Here the aim is to find, among 10 crystals of space group Cm that contain oxygen, one with a density of 9.24 g/cm³, within 0.10 g/cm³. The calculations use SevenNet-0 in SevenNet 0.13.0 and cover one candidate at a time. The following table gives the mean atomic mass of every candidate. This property is known in advance.

| candidate | mean atomic mass (u) |
|---|---|
| Hf2TiPb3O9 | 78.0 |
| Y2SiGeO7 | 35.5 |
| MgAlGaO4 | 26.4 |
| La2SiGeO7 | 44.6 |
| CaZrO3 | 35.9 |
| ZrHf2GeO8 | 54.1 |
| Sc2SiGeO7 | 27.5 |
| Li3AlGa2S5O | 30.3 |
| Al3InO6 | 29.2 |
| MgZn6CdO8 | 41.1 |

The choice is guided by earlier results. For crystals of space group Cm that contain oxygen, those with a higher mean atomic mass mostly show a higher density.

The first calculation is for CaZrO3. Its density is 4.42 g/cm³. This lies below the target. A crystal with a higher mean atomic mass is tried next: Hf2TiPb3O9, at 78.0 u. The result is 9.25 g/cm³. So this crystal meets the target of 9.24 g/cm³. The search stops.